## Finding the shear strain between [001] and [110] that gives AlAs (zinc blende) the wanted mean nearest-neighbour distance

Using GFN1-xTB in tblite, we look for the shear strain between [001] and [110] at which AlAs (zinc blende) has a mean nearest-neighbour distance of 2.411 Å, give or take 0.001 Å. Calculations are only available at the following settings: 0, +1.2, +2.4 and +3.6 %.

At 0 %, the first run gives 2.416 Å. A first run at the outermost setting gave a value that was too high. The only way to go from there is toward the other end, so we tried +2.4 % next and got 2.407 Å. A straight line through the last two runs reaches the target at about +1.3 %. The nearest available setting is +1.2 %, which gives 2.411 Å. This is close enough to the target of 2.411 Å, and the search ends after three runs.